## Mo4Se7S (P3m1): adjusting the biaxial strain in the (0001) plane to match a given strain normal to the plane

In this exercise we ask at which biaxial strain in the (0001) plane the strain normal to the plane of Mo4Se7S (P3m1) reaches 0.913 %, within 0.090 %. We answer it with rev-vdW-DF2 calculations in VASP 6.6.1. Keep in mind that results can be obtained for -2, -1, +1 and +2 % only, so those are the settings we can check.

The first run, at +2 %, gives -0.918 %. The current value is too low, and a crystal that is stretched in a plane usually gets thinner across it. Both together point to +1 % as the next setting. Running it gives -0.437 %. A straight line through the last two runs reaches the target at about -1.8 %. The nearest available setting is -2 %, and it gives 0.966 %. We are within the tolerance now, and the search stops.